**Adjusting the effective electron mass of In2O3 (R-3c) by varying the share of In replaced by Al**

At which share of In replaced by Al does the effective electron mass of In2O3 (R-3c) reach 0.378 mₑ, within 0.009 mₑ? This is answered by calculations with PBEsol in VASP 6.6.1. Calculations are available only at the following settings: 0, 25, 50, 75 and 100 %.

A first calculation at 25 % returns 0.204 mₑ. Since the result is too low and the direction of change is not yet known, a second setting, 50 %, is tested. It gives 0.284 mₑ. The last two runs, joined by a straight line, point to roughly 79 %. The closest setting that can be used is 75 %, and it yields 0.357 mₑ.

The last step went the right way but not far enough, so the next run is at 100 %, further on. It gives 0.379 mₑ. The deviation from the target is now within the tolerance. The search therefore ends after four runs. Between the runs, an interpolation places the exact value of 0.378 mₑ near 98.9 %.